Our target is an effective electron mass of 0.34 mₑ, within 0.01 mₑ, among 10 crystals of space group Pm. Candidates are calculated one at a time with PBEsol in VASP. The following table collects the band gap for each candidate, as obtained in earlier calculations.

```
candidate	band gap (eV)
ZnGeO2	1.70
MgCdCu4Si2Se8	0.59
Si7SnC8	1.42
Li4MgZnSiGeO8	3.75
La8SeS7O4	1.89
SiGePbN4	0.48
Zn4CdHgS6	1.13
Al3BAs2P2	0.44
Sr4Ca4Ge3Sn	0.36
ZnCd4HgS6	0.73
```

In earlier results for crystals of space group Pm, candidates with a larger band gap mostly also had a larger effective electron mass, so we let the band gap steer the search.

1. The first candidate is ZnCd4HgS6, with an effective electron mass of 0.09 mₑ.
2. The result falls short of the target, which points to a larger band gap. We therefore take La8SeS7O4 (1.89 eV) and obtain 0.65 mₑ.
3. Following a straight line through the previous two results, the target lies at a band gap of about 1.25 eV. We therefore take Zn4CdHgS6, whose band gap of 1.13 eV is closest among the rest, and obtain 0.13 mₑ.
4. From a linear estimate based on the last two results, the target corresponds to a band gap near 1.44 eV. The closest remaining candidate is Si7SnC8 (1.42 eV), which yields 0.34 mₑ.

This is within the tolerance of the target value, so this crystal is the one we were looking for, found after four runs.